A search of crystals of space group P-6m2 by mean nearest-neighbour distance

I used revPBE+D3(BJ) in CP2K to find which of 12 crystals of space group P-6m2 reaches a mean nearest-neighbour distance of 1.868 Å. The tolerance was 0.040 Å, and each run covered one candidate.

This table lists the known mean atomic mass of every candidate.

```
candidate,mean atomic mass (u)
KCaCO3F,22.6
Ba2Ag2SeC,96.9
Ba2Ag2TeC,105.0
InSe,96.9
KCdCO3F,32.9
K3BrCl2,44.7
AlGaIn2Se6,80.0
KSrCO3F,29.4
Ba2Ag2CS,89.1
Al2SeS,41.2
SnC3,38.7
GaInSe2,85.6
```

I went by a trend seen in earlier results for crystals of space group P-6m2. Those with a higher mean atomic mass mostly have a larger mean nearest-neighbour distance.

The search began with KCaCO3F. That gives 1.783 Å. The result is below the target. I moved to a crystal with a higher mean atomic mass, KSrCO3F with 29.4 u. It comes out at 1.847 Å. That matches the target of 1.868 Å. The search ends with this crystal, after two runs.